### Adjustment of the band gap of LiLaTi2O6 (I-42m) through the pressure

Calculations with PBEsol, performed in SIESTA, are used to find the pressure that brings the band gap of LiLaTi2O6 (I-42m) to 2.174 eV within 0.007 eV. Prior to these calculations, all structures had been relaxed with r2SCAN. The set of settings for which runs are possible is limited to 0, 3, 6 and 9 GPa.

A first run at 0 GPa gives 2.045 eV.
With the first run placed at the extreme setting and its value too low, all remaining candidates lay on one side. Of these, 6 GPa was calculated next and yielded 2.132 eV.
The last two runs define a straight line that meets the target near 8.9 GPa. The closest setting that can be used is 9 GPa, which gives 2.176 eV.
This result meets the target within the tolerance. The search was accordingly concluded, three runs having been made in all.